A series of rigid-ion Morse calculations in LAMMPS was undertaken to establish the strain along [110] under uniaxial stress at which the uniaxial stress of BaSnO3 (cubic perovskite) lies within 0.30 GPa of 2.55 GPa. Runs are possible at -1.5, -0.75, +0.75 and +1.5 % and at no other settings.

The initial run was made at -1.5 % and produced -3.64 GPa. It is established that more stretching needs more tensile stress. Given that the value so far is too low, the next setting to examine is -0.75 %, and its result is -1.79 GPa. A linear estimate from the last two results places the target at about +1.01 %. The run was made at +0.75 %, the closest setting available, and yielded 1.73 GPa. The last step went in the right direction but not far enough, so the next run was made further on, at +1.5 %. It gave 3.39 GPa. The search ends without a setting that satisfies the tolerance. The target of 2.55 GPa falls between the results for the adjacent settings +0.75 % and +1.5 %, and both remain outside the tolerance. Of these, +0.75 % comes closest, giving 1.73 GPa. A straight line between the two results would reach the target at about +1.12 %.